### Search among crystals of three elements for a set band gap

Which of these 10 crystals of three elements has a band gap of 3.739 eV, within 0.200 eV? We calculate the band gap one candidate at a time, using HSE06@PBE in GPAW. Structures were not relaxed in these runs. They had been relaxed earlier with PBEsol. The table lists the known mean atomic mass of each candidate.

| candidate | mean atomic mass (u) |
|---|---|
| Si3SnC4 (Amm2) | 31 |
| YNbO4 (C2/c) | 41 |
| Pb2SeS (Fd-3m) | 131 |
| RbK5Cl6 (C2/m) | 41 |
| MgZnS2 (R3m) | 38 |
| HfSnS4 (P2_1) | 71 |
| CdSnO3 (R32) | 56 |
| ZnCd3S4 (P-43m) | 66 |
| Na2InCl3 (P-3m1) | 45 |
| Rb5AgTe3 (P-62m) | 102 |

The choice follows a trend seen in earlier results. For crystals of three elements, those with a higher mean atomic mass mostly have a smaller band gap.

We start with Na2InCl3. Result: 3.385 eV. The result is below target. We move to a lower mean atomic mass and pick MgZnS2 (38 u). Result: 3.611 eV. This crystal fits the target 3.739 eV. The search ends here, after two runs.